# Finding the strain along [001] under uniaxial stress that gives AlGaIn2N4 (Pm) a target density

This search asks at which strain along [001] under uniaxial stress the density of AlGaIn2N4 (Pm) reaches 5.983 g/cm³, within 0.006 g/cm³. PBEsol calculations in VASP 6.6.1 answer it. A run is possible at -2, -1, 0, +1 and +2 %, and at no setting in between or beyond.

Starting at 0 %, the calculation gives 6.038 g/cm³. So far the result is too high. Because stretching a crystal usually lowers its density, the next run uses +1 % and obtains 6.010 g/cm³. The last two runs, joined by a straight line, point to about +2.0 %. The closest available setting, +2 %, gives 5.982 g/cm³. The result is close enough to the target, and no further run is needed.

The table below lists every run described above, in the order we made them.

```
strain (%)  density (g/cm³)
0                     6.038
1                     6.010
2                     5.982
```